This section concerns the biaxial strain in the (0001) plane needed for the band gap of Al4TeSe2S (P3m1) to reach 0.91 eV, within a tolerance of 0.02 eV. I ran LDA calculations in CP2K 2026.2 at successive settings. Calculations can be carried out only at the following settings: -1.5, -0.75, 0, +0.75 and +1.5 %.

The first run, at 0 %, gave 0.72 eV. With the result below the target and no direction yet known, I tried +1.5 % next, which gave 0.90 eV. This lies within the tolerance around the target of 0.91 eV, so I ended the search after two runs.